### Finding the pressure at which TaVCo6 (P-6m2) has the desired volume per atom

This search concerns TaVCo6 (P-6m2): which pressure brings its volume per atom to 10.703 Å³, within 0.020 Å³? Each run is a calculation with PBEsol in VASP 6.6.1. Runs may be made at 0, 4, 8 and 12 GPa. No other settings are possible.

The search begins at 0 GPa, with a result of 10.999 Å³. As pressure lowers the volume per atom, and the present result is too high, the setting 8 GPa lies on the appropriate side. Its run gives 10.701 Å³. This is within the tolerance, and the search ends here. Interpolating between the runs gives about 7.95 GPa for a value of exactly 10.703 Å³.